For WN (WC type), we vary the share of N replaced by P until the volume per atom matches 10.9 Å³ within 0.3 Å³. All runs use r2SCAN in VASP. The available settings are limited to 0, 33.3, 66.7 and 100 %.

The search begins at 100 %, which gives 14.5 Å³. Since the first run starts from the edge of the range and gives too high a value, the search can only move one way. The run with 33.3 % follows and gives 11.9 Å³.

A straight line through the last two runs reaches the target at about 8 %. The nearest available setting is 0 %, which gives 10.2 Å³. None of the available settings gives a result within the tolerance. The results for the neighbours 0 % and 33.3 % enclose the target of 10.9 Å³, and 0 % lies nearest with 10.2 Å³. Interpolating linearly between them gives roughly 14 % for the target.